**Screening crystals that contain iridium for a target density of states near the Fermi level**

The task is to find, among 14 crystals that contain iridium, a crystal whose density of states near the Fermi level is 0.836 states/eV per atom to within 0.020 states/eV per atom. Each candidate is calculated in turn with rSCAN, using VASP. The structures entering these calculations come from an earlier relaxation with r2SCAN.

The mean atomic mass of every candidate is known in advance and is given in the following table.

```
candidate	mean atomic mass (u)
Ir7Sb (Fm-3m)	183
NiPtIr2Si4 (Pm)	94
IrMoO5 (Amm2)	53
Ni3IrSi2Ge2 (Pm)	71
IrO2 (fluorite)	75
IrO2 (I4_1/amd)	75
TiCo2Ir (P4/mmm)	89
TiIr3Ru3Mo (P4mm)	128
TiIrSi4 (Amm2)	59
Ba2TaIrO6 (P4/mmm)	74
FeNi2Ir3Si3 (P3m1)	93
Ni2Ir3RuSi3 (P3m1)	98
Hf2TiIrSi4 (Pm)	89
Ir5Ru (C2/m)	177
```

Since earlier results for crystals that contain iridium show that those with a higher mean atomic mass mostly have a higher density of states near the Fermi level, we let the mean atomic mass guide our choice. The first candidate is TiIrSi4, and the calculation gives 0.429 states/eV per atom. That falls short of the target, so we move to TiIr3Ru3Mo, which has a higher mean atomic mass of 128 u. The calculation gives 0.793 states/eV per atom. Too low. A crystal with a higher mean atomic mass should bring us closer, so we try Ir5Ru with 177 u, which gives 0.834 states/eV per atom. The search among the crystals is complete, since this one meets the target of 0.836 states/eV per atom.